We search 8 crystals of three elements for an electronic permittivity of 5.2 within 0.2, running PBEsol+U in the unnamed plane-wave code for one candidate after another. The table lists the minimum direct gap of each candidate, taken from earlier calculations.

| candidate | structure | minimum direct gap (eV) |
|---|---|---|
| LiScO2 | P6_3/mmc | 3.775 |
| LiCuS | half-Heusler | 1.610 |
| MgZnSe2 | P3m1 | 1.647 |
| LiScO2 | R-3m | 3.844 |
| ScAuO2 | P6_3/mmc | 1.896 |
| MgZnO2 | R-3m | 3.156 |
| ScAuO2 | R-3m | 1.794 |
| CuScO2 | P6_3/mmc | 3.192 |

Earlier results for crystals of three elements show that those with a larger minimum direct gap mostly have a lower electronic permittivity. This guides the choice of the next candidate.

Starting with MgZnSe2, we obtain an electronic permittivity of 5.9.

Too high. The next candidate, ScAuO2 (P6_3/mmc), has a larger minimum direct gap of 1.896 eV and gives 7.7.

For ScAuO2 (P6_3/mmc), the result moved the wrong way. The minimum direct gap is evidently not the only factor. Since the value is too high, we choose CuScO2, whose minimum direct gap is larger at 3.192 eV. The result is 5.3.

This is the crystal the search was looking for.